Setting the lattice parameter a of Ta3Nb4N7 (C2/m) by pressure

For Ta3Nb4N7 (C2/m), we look for the pressure that brings the lattice parameter a to 13.3074 Å, to within 0.0030 Å, using LDA calculations in SIESTA. Runs can be done only at 0, 1.5, 3 and 6 GPa, and at no other settings.

Run one is at 0 GPa and comes out at 13.3244 Å.

So far the result is too high, and pressure usually shortens the lattice parameters. That points to 3 GPa, and the run there gives 13.2893 Å.

A straight line through the last two runs reaches the target at about 1.5 GPa. The nearest available setting is 1.5 GPa, which gives 13.3071 Å.

This is close enough to 13.3074 Å, and the search ends.